Formation energy across crystals of three elements: progress toward a match

We have been working through 9 crystals of three elements to find one with a formation energy of -0.6933 eV/atom, within 0.0300 eV/atom, by calculating the formation energy of each candidate in turn with PBE in VASP. The following table lists the candidates together with their mean atomic mass, known in advance.

\begin{tabular}{lrr}
\hline
candidate & structure & mean atomic mass (u) \\
\hline
InNi2Sn & Heusler & 88 \\
Sc2AlAs3 & P-6m2 & 57 \\
Ta2WGe6 & C222 & 109 \\
Li18Si5Ge3 & P3m1 & 19 \\
NdAlCo & Pnma & 77 \\
Lu2In3N5 & Immm & 76 \\
SiGe3Sn2 & P3m1 & 81 \\
ErTl4Co & Cmcm & 174 \\
HfCo3P2 & P6/mmm & 70 \\
\hline
\end{tabular}

The selection was guided by the trend seen earlier for crystals of three elements, in which a higher mean atomic mass mostly comes with a higher formation energy.

The first candidate was Lu2In3N5, whose formation energy came out as -0.5642 eV/atom. With the value above the target, we moved to Sc2AlAs3, whose mean atomic mass of 57 u is lower, and found -0.8557 eV/atom. The last two results, joined by a straight line, suggest a mean atomic mass of about 68 u. The nearest remaining candidate is HfCo3P2 (70 u), for which we found -0.6929 eV/atom. That matches the target of -0.6933 eV/atom, and the search was complete.